# Finding the thickness of a hydrogen-capped film with (111) faces that gives Si (diamond) the band gap we want

This example shows how to search for the thickness of a hydrogen-capped film with (111) faces that brings the band gap of Si (diamond) to 1.39 eV, within 0.03 eV. Each run is an SCAN calculation in VASP 6.6.1. A separate method, r2SCAN, was used to relax the crystal structures before these calculations were run. Only the following settings are available for the runs: 6.3, 9.4, 12.6 and 15.7 Å.

At 6.3 Å, the first run comes out at 1.70 eV.

Our first run sat at one end of the range of settings, and the value it gave was too high. The only way forward is towards the other end, so we try 12.6 Å next and obtain 1.25 eV.

Since the target falls between the values at 6.3 Å and 12.6 Å, the next run is at 9.4 Å, in between. This gives 1.40 eV.

That is close enough to the target of 1.39 eV, and we can stop.